### Screening films that contain gallium for a specified electron affinity

Exercise: which of 8 films that contain gallium has an electron affinity of 3.94 eV, within 0.05 eV? The electron affinity is calculated with HSE06 in VASP, one candidate at a time. Below, mean nearest-neighbour distance for each candidate, taken from earlier calculations.

```
candidate	crystal structure	film	mean nearest-neighbour distance (Å)
AlGa2As2P(010)	Imm2	5.9 Å	2.3947
Al3Ga3Sb2As3P(010)	Cm	12.3 Å	2.4471
GaSiO3(10-11)	P-31m	10.1 Å	1.7576
Ga2In3P5(100)	I-4m2	8.0 Å	2.4337
ScGaN2(10-10)	R-3m	4.5 Å	1.9216
Ga4CdSb4S(11-20)	R3m	6.4 Å	2.5615
GaBN2(11-20)	P3m1	4.3 Å	1.5781
Al4GaAsP4(010)	Cm	7.8 Å	2.3402
```

Earlier results for films that contain gallium show that a larger mean nearest-neighbour distance mostly goes with a larger electron affinity. This guides the choice. Candidate 1 is Ga2In3P5(100), which gives 3.73 eV. This is too low, so a crystal with a larger mean nearest-neighbour distance comes next: Ga4CdSb4S(11-20), with a mean nearest-neighbour distance of 2.5615 Å. It gives 4.26 eV. By a straight line through the last two points, the target needs a mean nearest-neighbour distance near 2.4843 Å. Al3Ga3Sb2As3P(010), with 2.4471 Å, is closest among the rest and yields 3.92 eV. Its value matches 3.94 eV within the tolerance, so this is the crystal looked for.